Using SIESTA with LDA, we determined which biaxial strain in the (0001) plane brings the volume per atom of HfSnSe2S2 (P-3m1) to 22.47 Å³, allowing a deviation of 0.02 Å³. Runs are available at -1.5, -1, -0.5 and 0 % and at no other settings.

The initial setting of -0.5 % results in 22.60 Å³.

Given that stretching a crystal usually gives it more volume, and that the value found so far is too high, the search continues at -1 %. The result there is 22.46 Å³.

This meets the target within the tolerance, and the search is therefore complete.

Interpolation between the calculated points suggests that exactly 22.47 Å³ corresponds to approximately -0.964 %.